Among 9 crystals of space group C2/m that contain oxygen, we look for a band gap of 0.893 eV, within 0.100 eV. One candidate at a time, G0W0@PBE calculations in VASP give the band gap. All structures come from a prior relaxation with PBE.

We start from the mean atomic mass, already known for all candidates:

```
candidate   mean atomic mass (u)
Ba2TaBiO6                   76.1
ZrSiSn2O8                   40.4
Nb2O5                       38.0
In2Si2O7                    36.2
Li3Al2GaO6                  20.0
Mg3ZnO4                     25.3
InAu7O4                    129.8
Ta2O5                       63.1
LiCuO2                      25.6
```

Earlier results for crystals of space group C2/m that contain oxygen suggest a rule of thumb. If the mean atomic mass is higher, the band gap is mostly smaller, and this steers the search.

The first candidate is LiCuO2, and its band gap comes out as 1.675 eV. The result is too high. Next comes ZrSiSn2O8, whose mean atomic mass is higher at 40.4 u, and it yields 3.724 eV. For ZrSiSn2O8, the value goes the wrong way, which shows that the mean atomic mass is not all that counts. We need a lower result, so we take Ba2TaBiO6, with a higher mean atomic mass of 76.1 u. The calculation gives 3.442 eV. Since the value is too high, we try InAu7O4, which has a higher mean atomic mass (129.8 u). It gives 0.827 eV. This crystal matches the target of 0.893 eV, and the search ends.